Which pressure brings the density of GaIn6SbAs6 (R3m) to 5.715 g/cm³, within 0.007 g/cm³? Calculations with PBEsol, done in VASP, settle this. Only the settings 0, 0.5, 1 and 1.5 GPa can be computed.

Run 1 is at 0 GPa. It gives 5.574 g/cm³. The value so far is too low. Since pressure raises the density, the next setting is 0.5 GPa. It gives 5.624 g/cm³. A linear estimate from the last two runs gives about 1.41 GPa. The run is made at 1.5 GPa, the nearest setting. Result: 5.720 g/cm³. This is within the tolerance. The search ends.